Among 9 crystals of space group Imm2, I searched for one with a mean nearest-neighbour distance of 2.21 Å, within 0.03 Å. The calculations used PBEsol in the unnamed code, one candidate per run. Each candidate's mean atomic mass is already available. I list them below.

```
candidate    mean atomic mass (u)
Si5Ge2Sn2C                   53.5
Cd4HgTe4Se                  124.0
Cd2HgS3                      86.9
Ba3In2S3O3                   71.4
Al4GaSb5                     78.6
Ba3In2Se3O3                  84.2
SiC                          20.0
Ba3In2Te3O3                  97.5
Ga2In3N5                     55.4
```

For crystals of space group Imm2, earlier results link the two properties. Those with a higher mean atomic mass mostly have a larger mean nearest-neighbour distance. I picked candidates on that basis. The search began with Ba3In2Se3O3. That gives 2.44 Å. The result is above the target. I moved to a crystal with a lower mean atomic mass, Ga2In3N5 with 55.4 u. It comes out at 2.01 Å. A straight line through the last two points suggests a mean atomic mass of about 68.8 u. So I took Ba3In2S3O3, at 71.4 u, the closest remaining match. That gives 2.40 Å. The short answer is that the search found nothing. In total it took three runs. Based on what we computed and on the search rule, the mean atomic mass we need lies between 55.4 u and 71.4 u. I went through the candidates we had not tried yet. None of them has a mean atomic mass in that range. The best we got was 2.40 Å, for Ba3In2S3O3.